Worked example: choosing from crystals that contain magnesium by minimum direct gap

We are given 14 crystals that contain magnesium and wish to find one whose minimum direct gap lies within 0.080 eV of 1.385 eV. The minimum direct gap is computed for a single candidate at a time, with LDA in FLEUR MaX-R8.1. Before these calculations were made, each structure was relaxed using PBEsol. The mean atomic mass of each candidate is already known and is given in the table below.

| candidate | mean atomic mass (u) |
|---|---|
| Na2MgZnAs2 (P-4m2) | 47.58 |
| KMgCl3 (cubic perovskite) | 33.95 |
| NaLaMg4As4 (P2/m) | 55.88 |
| MgZnCd2Te4 (P3m1) | 103.11 |
| Mg3SbH3 (Pm-3m) | 28.24 |
| MgHgS2 (P3m1) | 72.25 |
| Mg4ZnCdAs4 (Pm) | 57.47 |
| MgSiAs2 (I-42d) | 50.56 |
| Mg2ZnS3 (P-3m1) | 35.03 |
| MgSnO3 (R32) | 38.20 |
| Mg3HgTe3S (P3m1) | 86.05 |
| MgSiSb2 (I-42d) | 73.98 |
| MgZn3Se2S2 (P3m1) | 55.31 |
| Mg3CdS4 (P-43m) | 39.20 |

Earlier results for crystals that contain magnesium show that those with a higher mean atomic mass mostly have a smaller minimum direct gap. We use this to guide the choice. We begin with MgSiAs2, and its minimum direct gap is found to be 1.085 eV. To bring the value up, we move to Na2MgZnAs2, whose mean atomic mass of 47.58 u is lower. Its result is 0.414 eV. This result for Na2MgZnAs2 runs against the rule of thumb, showing that other things besides the mean atomic mass matter. The search continues. Since the value is too low, we choose Mg3SbH3, with a lower mean atomic mass of 28.24 u, and obtain 1.433 eV. That matches the target of 1.385 eV, so this crystal is the one sought.